### Finding the biaxial strain in the (001) plane that gives Mg5ZnO6 (C2/m) a wanted in-plane stress

Using rigid-ion Morse in LAMMPS 22 Jul 2025, we calculate the in-plane stress of Mg5ZnO6 (C2/m) at several values of the biaxial strain in the (001) plane until it reaches 6.80 GPa, within 0.80 GPa. Here the available settings are -2.4, -1.2, +1.2 and +2.4 %, and results exist for no others.

We begin at -2.4 % and obtain -9.26 GPa. We know that more stretching needs more tensile stress. With the value so far too low, this tells us to continue with +1.2 %, and that run yields 3.71 GPa. On a straight line through the last two points, the target lies at about +2.1 %. The closest setting we can use is +2.4 %, and there the result is 6.84 GPa. This is within the tolerance, so the search ends here after three runs.